At which biaxial strain in the (111) plane does the density of BaSnO3 (cubic perovskite) come to 7.31 g/cm³, within 0.01 g/cm³? Calculations with HSE06, carried out in the unnamed code, are used to answer this. A run may be performed at each of the settings -3, -2, -1 and 0 %, but at no other setting.

Starting at 0 %, the calculation gives 7.21 g/cm³. The result so far is too low, and since stretching a crystal usually lowers its density, the setting −1 % is the appropriate next step. It gives 7.31 g/cm³. This result is acceptable within the tolerance, which ends the search.